### Finding the biaxial strain in the (001) plane that gives Ge2Sn4Te3Se3 (P2/m) a chosen density

Our question is at what biaxial strain in the (001) plane the density of Ge2Sn4Te3Se3 (P2/m) reaches 6.36 g/cm³, allowing a tolerance of 0.01 g/cm³. To answer it, we run calculations with PBEsol in VASP. Only -1, -0.5, 0, +0.5 and +1 % are available as settings for the runs, and any answer must be chosen from among them.

We begin with a first run at 0 %, which gives 6.39 g/cm³. With a value that is too high, we can use what physics tells us to pick the next setting. In this case stretching a crystal usually lowers its density, which points toward +1 %, and that setting gives 6.32 g/cm³. If we draw a straight line through the two most recent results, it meets the target near +0.43 %. We therefore run at +0.5 %, the closest available setting, and get 6.36 g/cm³. The result lies within the tolerance, which means the search is finished. Reaching 6.36 g/cm³ took three runs.